Using HSE06@PBE in GPAW 26.7.0, runs at several settings of the number of layers are made until the band gap of MoSe2 (P6_3/mmc) lies within 0.040 eV of 1.378 eV. Before these calculations, all structures had been relaxed with PBE+D3(BJ). The available settings are limited to 1, 2, 3 and 5 layers.

The first run, at 5 layers, gives 1.257 eV. The first run sat at the limit of the available settings and fell short of the target. The next run, with 3 layers, gives 1.386 eV. This run is within the tolerance, and the search concludes after two runs.